## Search for a target band gap among crystals that contain potassium

Among 13 crystals that contain potassium, we searched for one with a band gap of 7.40 eV to within 0.10 eV. Each candidate was calculated in turn with TPSS as implemented in VASP 6.6.1.

Earlier calculations provide the formation energy for every candidate. These values are given in the following table.

```
candidate         structure  formation energy (eV/atom)
KGeSb                P6_3mc                     −0.2755
KPbF3      cubic perovskite                     −2.4250
KGeI3      cubic perovskite                     −0.8675
KYMgN2                P-4m2                     −0.6864
KLiTe                P4/nmm                     −1.1421
KPb2            cubic Laves                     −0.1172
KBi2            cubic Laves                     −0.3094
KIn3                  Fm-3m                      0.0147
K2Mg2SbP               P4mm                     −0.6440
KMgF3      cubic perovskite                     −3.2926
KSnSb                P6_3mc                     −0.3595
KGaIn2                F-43m                      0.0537
KYS2                   R-3m                     −1.9902
```

In earlier results for crystals that contain potassium, crystals whose formation energy is higher mostly have a smaller band gap. We rely on this trend when selecting candidates.

For the first candidate, KGeI3, the band gap came out as 0.56 eV. To raise the result, the next candidate needed a lower formation energy. KMgF3, with −3.2926 eV/atom, gave 7.43 eV. It is therefore the crystal that was looked for. The search required two runs.